## A target minimum direct gap among crystals that contain lithium

This search goes through 9 crystals that contain lithium for a minimum direct gap of 4.590 eV, within 0.100 eV. revTPSS calculations in VASP treat one candidate at a time. Structures had been relaxed with PBE before these calculations.

The table lists the known mean atomic mass for each candidate.

```
candidate            mean atomic mass (u)
LiAlO2 (P4_12_12)                    16.5
Li2Nb2PbO7 (I4/mmm)                  43.2
LiNbO3 (R-3c)                        29.6
BaLiBi (P-62m)                      117.8
Li2Mg2Pb2O5 (P-3m1)                  50.6
Li2SnTeO6 (R3)                       35.6
Li2HfWO6 (R3)                        47.2
Li2In2SiGe3O12 (P1)                  34.1
KLiTaNbO6 (R3)                       41.6
```

Earlier results for crystals that contain lithium suggest that a higher mean atomic mass usually comes with a smaller minimum direct gap. The search uses this.

For KLiTaNbO6, the first candidate, the minimum direct gap comes out as 2.642 eV. Since the value is too low, LiAlO2 is tried next for its lower mean atomic mass of 16.5 u. It gives 4.616 eV. The result lies within the tolerance, so this is the crystal being sought.